# Determination of the strain along [110] under uniaxial stress that sets the band gap of MgF2 (rutile)

The aim is to find the strain along [110] under uniaxial stress at which MgF2 (rutile) has a band gap of 6.796 eV, within 0.004 eV. The band gap is calculated with PBE in VASP. For this search, runs are limited to -0.8, 0, +0.8 and +1.6 %.

Run 1 is made at 0 %. Result: 6.852 eV.

The value is too high. With a single run the direction is unknown, so a second run follows at −0.8 %, giving 6.880 eV.

A straight line through the last two runs reaches the target at about +1.60 %. The nearest available setting is +1.6 %, which gives 6.793 eV.

The value is within the tolerance. The search ends.